Calculations with LDA, performed in CP2K 2026.2, are used to find the biaxial strain in the (001) plane that brings the density of LaYTe6 (Amm2) to 6.918 g/cm³ within 0.009 g/cm³. Runs can be carried out at -1, -0.5, 0, +0.5 and +1 % and at no other settings.

The first calculation, at 0 %, gives 6.871 g/cm³. The last value was found to be too low. This points to the side of −1 %, because stretching a crystal usually lowers its density, and a value of 6.967 g/cm³ was obtained with that setting.

A straight line through the last two results reaches the target at about −0.49 %. The nearest available setting, −0.5 %, gives 6.918 g/cm³. This result meets the target within the tolerance. The search was accordingly concluded, three runs having been made in all.